# Solution: choosing the pressure that gives SrSnO3 (cubic perovskite) its wanted minimum direct gap

Using r2SCAN in VASP 6.6.1, runs at several settings of pressure are made until the minimum direct gap of SrSnO3 (cubic perovskite) lies within 0.1 eV of 3.8 eV. Only the following settings are available: 0, 4, 8 and 16 GPa.

Run one is made at 0 GPa and gives 3.0 eV.

Result of the first run: too low, at an extreme setting. That leaves the settings on one side only. Next: 4 GPa, which gives 3.3 eV.

A straight line through the last two runs reaches the target at about 10.7 GPa. The nearest available setting is 8 GPa, which gives 3.6 eV.

Right direction, too short a step: 16 GPa is tried next and gives 4.2 eV.

The target of 3.8 eV lies between the results for 8 GPa and 16 GPa, which are neighbouring settings, but neither result is within the tolerance. The closest is 8 GPa, with 3.6 eV. A straight line between the two results reaches the target at about 10.7 GPa.